# Which pressure gives LaLuMgO4 (Aem2) the right lattice parameter b

Here we're looking for the pressure that gives LaLuMgO4 (Aem2) a lattice parameter b of 5.3566 Å, within 0.0040 Å. The calculations are done with r2SCAN in VASP. The runs are limited to 0, 2, 4 and 6 GPa, with nothing in between.

At 0 GPa, the result is 5.4144 Å. We know that pressure usually shortens the lattice parameters. With the current value too high, the sensible next step is 2 GPa, and that gives 5.3840 Å.

A straight line through the last two runs hits the target at about 3.8 GPa. The nearest setting we can use is 4 GPa, which gives 5.3548 Å. That's within the tolerance of the target, so we can stop here.